# The band gap of crystals that contain caesium compared with a target value

Using LDA in CP2K, we calculate the band gap of 10 crystals that contain caesium one by one until one reaches 1.8 eV, within 0.1 eV.

For each candidate, the formation energy is already known from previous calculations:

| candidate | formation energy (eV/atom) |
|---|---|
| CsYNi4As4 (C2/m) | -0.51 |
| Cs2CdPbF6 (Fm-3m) | -2.61 |
| CsHgSb (P6_3/mmc) | -0.43 |
| Cs4TiSe4 (P-43m) | -1.23 |
| CsKSe (half-Heusler) | -1.08 |
| CsKS (half-Heusler) | -1.12 |
| Cs2CdPbF6 (R-3m) | -2.61 |
| CsLaSi4 (C222_1) | -0.15 |
| CsAg2SbTe4 (I-42m) | -0.13 |
| CsRbScTlCl6 (F-43m) | -2.09 |

For crystals that contain caesium, previous results suggest a simple guide: where the formation energy is higher, the band gap is mostly smaller. The candidates are picked with this in mind.

We begin with CsRbScTlCl6. Its band gap comes out as 3.0 eV. The value is too high. A higher formation energy should help, so Cs4TiSe4 (-1.23 eV/atom) is next. Its result is 2.1 eV. A straight line through the last two results puts the target at a formation energy of about -0.94 eV/atom. Of the candidates left, CsKSe comes nearest (-1.08 eV/atom), and it gives 1.8 eV. This crystal is the one that was looked for, so the search ends here.